My aim was to find a crystal among 16 crystals that contain chromium with a mean nearest-neighbour distance of 2.0400 Å, allowing a deviation of 0.0300 Å. Each candidate was calculated separately with PBEsol in VASP.

The table below lists the mean atomic mass of each candidate, which was already known.

| candidate | mean atomic mass (u) |
|---|---|
| Sr2CrWO6 (Fm-3m) | 50.7 |
| Cr5SiB2 (I4/mcm) | 38.7 |
| TaNbCr4C6 (Pmmm) | 46.2 |
| Ti2Cr2CuAgS8 (Imm2) | 44.8 |
| LiTiCrO4 (Imma) | 24.4 |
| CrW2O9 (P-3m1) | 47.0 |
| Nb2CrN3 (I4/mmm) | 46.6 |
| Cr3Ag2TeSeS5 (P3) | 61.5 |
| Nb3CrSe6 (P6_322) | 80.5 |
| TaCrN2 (R-3m) | 65.2 |
| ZrHfCr2C2N2 (P3m1) | 53.2 |
| CrCdSe2 (R3m) | 80.6 |
| TiTaCr2C2 (P4mm) | 59.5 |
| CrO2 (rutile) | 28.0 |
| TiCrCN (Pmmm) | 31.5 |
| Li2Cr3SO8 (R-3m) | 23.6 |

I chose the next candidate based on earlier results for crystals that contain chromium, where a higher mean atomic mass usually comes with a larger mean nearest-neighbour distance.

I started with CrCdSe2, which gave 2.5168 Å. Since the result was above the target, I moved to a lower mean atomic mass and tried Ti2Cr2CuAgS8 (44.8 u), which gave 2.3181 Å. This was too high, so I chose a crystal with a lower mean atomic mass next: Li2Cr3SO8, whose mean atomic mass is 23.6 u. It gave 1.8797 Å. I drew a straight line through my last two results, which reaches the target at a mean atomic mass of roughly 31.4 u. I therefore chose TiCrCN, whose mean atomic mass is 31.5 u, and got 2.0617 Å. So this is the crystal I was searching for, and I stopped at this point.